### Selection of a crystal from crystals of two elements by its mean nearest-neighbour distance

The question is which of 8 crystals of two elements has a mean nearest-neighbour distance of 2.682 Å, within 0.020 Å. The mean nearest-neighbour distance is calculated with r2SCAN in the unnamed code, one candidate at a time.

The table lists the known mean atomic mass of each candidate.

```
candidate     structure  mean atomic mass (u)
SiSn2              P3m1                    89
PtRh3            I4/mmm                   126
Ga3Au             Pm-3n                   102
Ir3Ru              Imm2                   169
In2Au            P4/mmm                   142
Al2Ni      antifluorite                    38
Si11Pb             P3m1                    43
LuAu2       cubic Laves                   190
```

For crystals of two elements, earlier results link the mean atomic mass to the mean nearest-neighbour distance. A higher mean atomic mass mostly means a larger mean nearest-neighbour distance. Candidates are chosen accordingly.

The search starts with LuAu2. The calculated mean nearest-neighbour distance is 2.937 Å.

Since the value is too high, PtRh3 follows. Its mean atomic mass of 126 u is lower. The calculation gives 2.711 Å.

The target should lie near a mean atomic mass of 118 u, by a straight line through the last two results. Ga3Au has 102 u, the nearest value left. The calculation gives 2.694 Å.

This crystal matches the target of 2.682 Å. The search is complete after three runs.